The biaxial strain in the (100) plane at which FeSeS (Pmn2_1) reaches a given band gap

This part of the data set asks at which biaxial strain in the (100) plane the band gap of FeSeS (Pmn2_1) reaches 0.419 eV, within 0.020 eV. The answer comes from calculations with PBEsol in VASP. Calculations exist at -2.4, -1.2, 0, +1.2 and +2.4 %. Settings in between were not run.

The search starts at 0 %, where the result is 0.517 eV. That is too high, but one result alone does not tell which way to move. So the next run is at +1.2 %, which gives 0.417 eV. Since this falls within the tolerance, the search is complete. If one interpolates between the runs, a value of exactly 0.419 eV corresponds to about +1.18 %.